**Screening crystals that contain gallium for a chosen effective electron mass**

Among 10 crystals that contain gallium, I want the one whose effective electron mass comes to 0.450 mₑ within 0.020 mₑ. The effective electron mass is calculated with PBE in VASP 6.6.1, candidate by candidate.

From earlier calculations I already have the band gap of each candidate:

| candidate | band gap (eV) |
|---|---|
| SrYGaO4 (I4mm) | 3.8 |
| GaTlTeSe (Amm2) | 0.5 |
| ZnGa4CdO8 (F-43m) | 1.8 |
| YAl2Ga3N6 (Cm) | 2.0 |
| La3Al2GaO9 (P-3m1) | 3.4 |
| GaInS3 (C2/m) | 0.6 |
| ScAlGa4In2O12 (P1) | 1.8 |
| ScAl4GaN6 (P3m1) | 2.9 |
| Ga3In2N5 (C2) | 0.5 |
| ScGaSi2O7 (C2) | 4.0 |

I go by a trend from earlier results for crystals that contain gallium: the ones with a larger band gap mostly also have a larger effective electron mass.

1. Run 1 is GaInS3, giving 0.121 mₑ.
2. Since the value is too low, I pick YAl2Ga3N6, whose band gap is larger at 2.0 eV. Result: 0.214 mₑ.
3. Too low, so next a crystal with a larger band gap: ScAl4GaN6, at 2.9 eV. It gives 1.022 mₑ.

No match found. I made three runs in total. The data so far and the search rule suggest the crystal should have a band gap from 2.0 eV to 2.9 eV, but every candidate left untried falls outside that range. The closest was YAl2Ga3N6 (0.214 mₑ).